Using ABINIT 10.8.3 with PBEsol, we search for the biaxial strain in the (001) plane at which NbInO4 (Cmmm) has a minimum direct gap of 2.11 eV, to within 0.01 eV. Runs can be done at -1, 0, +1 and +2 %, but not at any setting in between or beyond.

A first calculation at 0 % yields 2.04 eV. We are below the target, and with only one run we cannot say which way to go. Trying -1 % gives 2.11 eV. This lies within the tolerance, and we stop here after two runs.